I want the isotropic strain at which the pressure of GaAs (zinc blende) reaches 6.3 GPa, within 0.6 GPa. I calculate it with PBEsol in the unnamed code. I can only run the calculation at -3, -2.5, -2, -1, -0.5, +0.5, +1, +1.5, +2, +2.5 and +3 %.

The first run, at +3 %, gives −4.9 GPa. I need to correct a value that is too low. Given that compressing the lattice raises the pressure, the setting to try is +1 %. It yields −1.9 GPa. From a straight line through the last two runs: about −4.47 %. Next run at −3 %, the closest I can use. Result: 7.8 GPa. A linear estimate gives about −2.38 %. I take −2.5 %, the nearest setting, and get 6.3 GPa. This is close enough to 6.3 GPa. The search ends after four runs.

Below are all runs, in the order in which I ran them.

| strain (%) | pressure (GPa) |
|---|---|
| 3 | −4.9 |
| 1 | −1.9 |
| −3 | 7.8 |
| −2.5 | 6.3 |